Among 13 crystals of space group P6_3/mmc that contain carbon, a longitudinal speed of sound of 8.11 km/s (tolerance 0.10 km/s) is sought. Each candidate is calculated in turn with PBEsol using VASP 6.6.1. The following table gives the known mean atomic mass of every candidate.

| candidate | mean atomic mass (u) |
|---|---|
| LuAl3C3 | 41.7 |
| NbMnC2 | 43.0 |
| Hf2GaC | 109.7 |
| LaAl3C3 | 36.6 |
| Ti2RuC | 52.2 |
| LiGaC | 29.6 |
| MoC | 54.0 |
| C | 12.0 |
| Zr2RuC | 73.9 |
| Hf2RuC | 117.5 |
| LiAlC | 15.3 |
| Zr2HfC | 93.2 |
| Nb2RuC | 74.7 |

The choice follows a trend seen in earlier results for crystals of space group P6_3/mmc that contain carbon: where the mean atomic mass is higher, the longitudinal speed of sound is mostly lower.

For Nb2RuC, the first candidate, the longitudinal speed of sound comes out as 6.39 km/s.

Since the value is below the target, a candidate with a lower mean atomic mass follows: MoC, at 54.0 u. Result: 7.35 km/s.

From the last two points, a linear estimate points to a mean atomic mass of roughly 37.6 u. LaAl3C3, with 36.6 u, is the nearest candidate left. Its result is 8.20 km/s.

This is the crystal that was looked for, after three runs.